### Screening of crystals of three elements for a target electronic permittivity

The search concerns which of 13 crystals of three elements has an electronic permittivity of 2.7 to within 0.2. Candidates are evaluated one by one using r2SCAN in the unnamed plane-wave code.

The following table lists the candidates together with their minimum direct gap, taken from earlier calculations.

| candidate | minimum direct gap (eV) |
|---|---|
| LiSbO3 (R-3) | 4.0 |
| HfZnO3 (R-3) | 4.9 |
| Si3SnC4 (P-43m) | 2.1 |
| ThTi2O6 (C2/m) | 3.7 |
| Mg4BeSe5 (I-4) | 3.5 |
| LiTaO3 (cubic perovskite) | 3.7 |
| LiAgCl2 (Pmn2_1) | 2.9 |
| AlGaS5 (I-4) | 2.4 |
| InAgS2 (R-3m) | 0.4 |
| CsInS2 (I4/mcm) | 2.7 |
| Mg6TeSe5 (P3m1) | 2.3 |
| RbBF4 (Cmcm) | 8.5 |
| Cs2GeF6 (Fm-3m) | 7.4 |

The choice of candidates is guided by earlier results for crystals of three elements, in which those with a larger minimum direct gap mostly show a lower electronic permittivity. ThTi2O6 is calculated first and gives 5.1. As the result is too high, Cs2GeF6 is calculated next, its minimum direct gap of 7.4 eV being larger. It yields 2.0. Since this result is too low, a crystal with a smaller minimum direct gap is selected next: HfZnO3, with 4.9 eV, which gives 4.3. The wanted crystal could not be located among the candidates examined. It is inferred from the results and the governing rule that its minimum direct gap lies between 4.9 eV and 7.4 eV, a range in which no untried candidate is found. Across the three runs performed, the closest value, 2.0, was computed for Cs2GeF6.